At which biaxial strain in the (0001) plane does the volume per atom of ZnO (wurtzite) come to 11.935 Å³, within 0.020 Å³? We answer this with PBE+D3(BJ) calculations in VASP 6.6.1. Runs are available at -1.5, -0.75, 0, +0.75 and +1.5 % and at no other setting.

At 0 %, the first calculation yields 12.134 Å³. The value so far is too high. Since stretching a crystal usually gives it more volume, the search moves to -1.5 %, which gives 11.942 Å³. This is within the tolerance, so the search ends.